The task is to find the pressure at which GeO2 (rutile) has a minimum optical phonon frequency of 123.7 cm⁻¹, to within 0.9 cm⁻¹. The answer is sought through PBEsol calculations in GPAW 26.7.0. Results can be obtained at 0, 2, 4 and 8 GPa and at no other setting.

At 0 GPa, the starting point, the result is 142.2 cm⁻¹. At the extreme setting used first, the value was too high. This leaves only the settings on one side to be tried. The run at 4 GPa gives 132.8 cm⁻¹. Linear estimation from the last two runs suggests 7.9 GPa. Taking the nearest available setting, 8 GPa, one obtains 123.3 cm⁻¹. This falls within the tolerance of the target, so the search ends.

All runs are summarised in the table below, in chronological order.

| pressure (GPa) | min. optical phonon at Γ (cm⁻¹) |
|---|---|
| 0 | 142.2 |
| 4 | 132.8 |
| 8 | 123.3 |